For VWO4 (Cmmm), I want the strain along [010] under uniaxial stress that puts the uniaxial stress at 1.877 GPa, within 0.400 GPa. The runs use PBE in VASP. I could only run the calculations at -1, -0.5, +0.5 and +1 %.

At +1 %, the first result is 3.744 GPa. The last result was too high. Since more stretching needs more tensile stress, the target lies toward +0.5 %, and that run gave 1.904 GPa. That is close enough to the target of 1.877 GPa, and the search ends here.